Finding the strain along [11-20] under uniaxial stress that gives MgCdS2 (P3m1) the wanted band gap

The question for this entry: at which strain along [11-20] under uniaxial stress does the band gap of MgCdS2 (P3m1) reach 1.718 eV, within 0.005 eV? We answer it with LDA calculations in Quantum ESPRESSO 7.5. Before these calculations, all structures had been relaxed with PBEsol. The setup allows runs at -3, -2, -1 and 0 % and at nothing in between.

At 0 % the result is 1.745 eV. Because the first run already used an extreme setting and its value was too high, the search can only move in one direction. We tried -2 % next, which gives 1.681 eV.

A linear estimate from the last two runs points to about -0.8 %. We run at the closest available setting, -1 %, and get 1.715 eV. The result lies within the tolerance, and we stop the search at this point.